The biaxial strain in the (0001) plane at which Zn2GaIn3O8 (R-3m) attains a chosen strain normal to the plane

For Zn2GaIn3O8 (R-3m), we searched for the biaxial strain in the (0001) plane that brings the strain normal to the plane to -1.822 %, allowing a deviation of 0.200 %, using r2SCAN as implemented in VASP. Runs are available at -2.4, -1.2, +1.2 and +2.4 % and at no other settings.

Beginning at +1.2 %, we find -0.903 %. The value so far is too high. Since a crystal that is stretched in a plane usually gets thinner across it, the next run moved to +2.4 %, which gave -1.862 %. That result lies within the tolerance, and no further runs were needed. The search took two runs in total.